Looking through crystals of four elements for a given effective electron mass

Here 10 crystals of four elements are checked one at a time for an effective electron mass of 1.5 mₑ, to within 0.1 mₑ, using r2SCAN+rVV10 in the unnamed code. We have the band gap for all candidates from earlier calculations. They are listed here.

| candidate | band gap (eV) |
|---|---|
| SrHfAl2O6 (R32) | 4.37 |
| AlGa4In3P8 (Pm) | 1.59 |
| ZnInAsTe (R3m) | 0.66 |
| MgZnCd2O4 (Amm2) | 0.92 |
| Hf3Ge3N4O6 (Amm2) | 1.47 |
| Al3GaInSb5 (R3m) | 0.49 |
| HfAl2PbO6 (P4/mmm) | 2.54 |
| Ca2ZrGeO6 (Amm2) | 3.76 |
| Li4ZrCO6 (C2) | 4.99 |
| La4TeSO4 (Cmmm) | 2.79 |

In earlier results for crystals of four elements, the effective electron mass was mostly larger where the band gap was larger. This helps decide which candidate to try.

Candidate one is HfAl2PbO6, which gives 0.5 mₑ. That is too low, so next is a crystal with a larger band gap. This is Li4ZrCO6, at 4.99 eV, and it gives 1.5 mₑ. This is the one. No further candidates are needed.